Which of 10 crystals with the half-Heusler structure has a density of states near the Fermi level of 0.580 states/eV per atom, within 0.040 states/eV per atom? The density of states near the Fermi level is calculated for one candidate at a time with LDA in SIESTA. Structures had previously been relaxed with PBEsol.

The candidates, with their known mean atomic mass:

```
candidate  mean atomic mass (u)
PtIrSi                      138
AlCoNi                       48
NiPtSi                       94
YZnPb                       120
MnNiSb                       78
AlCoCu                       50
AlCoPt                       94
YAuPb                       164
YCdPb                       136
YGaPb                       122
```

Among crystals with the half-Heusler structure, a higher mean atomic mass has mostly gone with a lower density of states near the Fermi level in earlier results. The choice of candidates follows this rule. Starting with PtIrSi, the result is 0.297 states/eV per atom. Since the value is too low, YZnPb follows, with its lower mean atomic mass of 120 u. The result is 0.606 states/eV per atom. This meets the target of 0.580 states/eV per atom within the tolerance, so the crystal is the one looked for.